Which biaxial strain in the (0001) plane brings the volume per atom of CdCl2 (R-3m) to 24.98 Å³, within 0.04 Å³? Calculations with PBE+D3(BJ), done in Quantum ESPRESSO 7.5, settle this. Runs are possible only at -1, 0, +1 and +2 %.

The search starts at 0 %. The result is 25.24 Å³. Result so far: too high. From physics, stretching a crystal usually gives it more volume. The search therefore continues with -1 %, which gives 24.97 Å³. This is close enough. The search stops.